### Matching a target band gap within a set of crystals that contain potassium

Calculations with PBE+D4 in CP2K, performed for one candidate at a time, were used to find which of 11 crystals that contain potassium has a band gap of 1.53 eV, within 0.10 eV. Below, the candidates are listed together with their volume per atom, taken from earlier calculations.

| candidate | volume per atom (Å³) |
|---|---|
| Cs2KAgF6 (Fm-3m) | 20.4 |
| K5BaSrSb3 (I-4m2) | 43.4 |
| KNaF2 (R-3m) | 16.1 |
| KBiS2 (R-3m) | 26.9 |
| KAlTeS (Pmm2) | 31.7 |
| KBrO3 (R3m) | 17.4 |
| KLaAl2As2 (Pm) | 31.0 |
| K3Sb (Fm-3m) | 38.4 |
| KLi6BiO6 (R-3m) | 11.0 |
| K5Sr2Sb3 (I4/mmm) | 42.0 |
| K2NaSbS4 (I-42m) | 26.6 |

In earlier results for crystals that contain potassium, those with a larger volume per atom were mostly found to have a smaller band gap, and the candidates were selected accordingly. With KLaAl2As2 as the first candidate, the band gap is 0.22 eV. With the value below the target, we turned to Cs2KAgF6, whose volume per atom is smaller at 20.4 Å³, giving 0.00 eV. Contrary to expectation, Cs2KAgF6 brought the result further away. Other factors besides the volume per atom play a role, and the search goes on. Being too low, the value calls for a smaller volume per atom. For KLi6BiO6, with 11.0 Å³, the result is 1.45 eV. Accordingly, this is the crystal being sought, found after three runs.